## A worked search through crystals of space group Cm that contain sulfur for a given band gap

The question is which of 9 crystals of space group Cm that contain sulfur has a band gap of 0.5 eV, within 0.1 eV. It is answered by calculating the band gap of the candidates one by one, with LDA in Quantum ESPRESSO. The crystal structures used here had been relaxed beforehand with a different method, PBEsol.

Before the search is started, the mean atomic mass is known for every candidate, as shown below.

```
candidate   mean atomic mass (u)
Cu2TeS                      71.7
Cd2SeS                      84.0
Cr2CuTe2S2                  69.6
Cd4HgS5                     81.1
Li4Sn2S5O                   36.8
KPH2SO3                     19.0
Hg2SeS                     128.1
ZnCoS2                      47.1
Zn2SeS                      60.4
```

Earlier results for crystals of space group Cm that contain sulfur show that those with a higher mean atomic mass mostly have a smaller band gap. This is used to guide the choice of the next candidate.

1. First, Zn2SeS is calculated, and a value of 1.5 eV is found.
2. The value is too high. The next candidate is therefore Cd4HgS5, whose mean atomic mass of 81.1 u is higher, and 0.5 eV is found for it.

This result lies within the tolerance, and the search among the crystals is stopped here after two runs.